The question is this. At which biaxial strain in the (001) plane does the minimum direct gap of Al2GaInN4 (Pm) reach 1.545 eV, within 0.005 eV? Calculations with PBE in VASP 6.6.1 will answer it. Runs are possible at -1, 0, +1 and +2 %, and at no other setting.

At 0 %, the starting point, the value is 1.578 eV. So far the value is too high. To learn which way to go, we calculate at +1 % as well. This gives 1.547 eV. This lies within the tolerance of the target, so the search ends.